This search looks for a crystal with an ionisation energy of 6.246 eV, within 0.100 eV, among 12 single layers. Each candidate is calculated separately with HSE06@PBE as implemented in GPAW 26.7.0. Geometries were taken from a prior relaxation with PBE+D3(BJ). The band gap of each candidate is known from earlier calculations and is listed below.

| candidate | band gap (eV) |
|---|---|
| YIO | 4.681 |
| Ta2Mo2O11 | 4.476 |
| WMo3S8 | 2.408 |
| BiSbSe2I2 | 2.132 |
| Bi2Se3 | 1.459 |
| PbI2 | 3.261 |
| ZnCdCl4 | 5.430 |
| BiClO | 3.783 |
| AlCl3 | 7.015 |
| BiSb3Te2Se4 | 1.363 |
| SnS2 | 2.380 |
| LiBiBr4 | 3.338 |

Earlier results show that for single layers the ionisation energy is mostly higher when the band gap is larger. The choice of candidates follows this trend.

For the first candidate, YIO, the ionisation energy comes out as 6.847 eV.

Since the value exceeds the target, the search moves to a smaller band gap and takes BiClO (3.783 eV). Its result is 8.171 eV.

The value for BiClO runs counter to the rule of thumb and moves away from the target. Factors other than the band gap evidently contribute, and further candidates are examined. Since the value exceeds the target, the search moves to a smaller band gap and takes BiSb3Te2Se4 (1.363 eV). Its result is 5.788 eV.

From the last two results, a linear estimate locates the target at a band gap of about 1.828 eV. BiSbSe2I2, at 2.132 eV, is the closest candidate left and gives 6.410 eV.

The result is too high. The next candidate therefore has a smaller band gap: Bi2Se3, at 1.459 eV, which gives 6.259 eV.

Bi2Se3 meets the target with 6.259 eV, after five runs.